The density of states near the Fermi level of crystals that contain tantalum: a search for a wanted value

We now ask which of 9 crystals that contain tantalum has a density of states near the Fermi level of 0.99 states/eV per atom, within 0.03 states/eV per atom. The density of states near the Fermi level is calculated with LAK in VASP, one candidate at a time. All structures had first been relaxed with PBE, and the calculations were then done on those structures.

The following table shows the mean atomic mass for all candidates, taken as known.

```
candidate,structure,mean atomic mass (u)
HfTa,Cmmm,179.72
TaNb2N3,P-3m1,68.13
TaNb2C3,Immm,67.13
Sr2HfTaO6,P4/mmm,63.07
TaNb2VN4,R3m,59.22
TaMoN2,P3m1,76.23
Ba2ZrTaO6,P4/mmm,64.28
Ba2HfTaO6,P4/mmm,73.01
HfTaIn2Si2,P-3m1,107.54
```

For crystals that contain tantalum, earlier results suggest a simple trend: the mean atomic mass and the density of states near the Fermi level tend to rise together, so a higher mean atomic mass mostly means a higher density of states near the Fermi level. We let this trend guide the search. We start the search with Ba2ZrTaO6 and obtain 0.20 states/eV per atom. That lies below the target, so we look for a higher mean atomic mass. The choice is HfTaIn2Si2, whose mean atomic mass is 107.54 u, and the result is 0.35 states/eV per atom. This is too low, so we turn to a crystal with a higher mean atomic mass: HfTa, whose mean atomic mass is 179.72 u. It gives 1.55 states/eV per atom. At this point the search has found no crystal that fits. The wanted mean atomic mass should lie between 107.54 u and 179.72 u, as the results and the guiding rule indicate, and no candidate left to try lies in that range. Across three runs, the closest value was 1.55 states/eV per atom, for HfTa.